### Dependence of the uniaxial stress of Al7GaP8 (Pm) on strain along [010] under uniaxial stress

For Al7GaP8 (Pm), the strain along [010] under uniaxial stress is sought that gives a uniaxial stress of 2.32 GPa, with a tolerance of 0.30 GPa. All runs use PET-MAD-S 1.6 in UPET. The available settings are limited to -2, -1, +1 and +2 %, and each run uses one of these.

First setting: -2 %. Result: -2.67 GPa.

The current result is too low. It is known that more stretching needs more tensile stress, so the search moves to -1 %, where the value is -1.28 GPa.

Drawing a straight line through the two latest results puts the target near +1.6 %, so the next run is at +2 %. It gives 2.52 GPa.

The value is within the tolerance, which ends the search after three runs.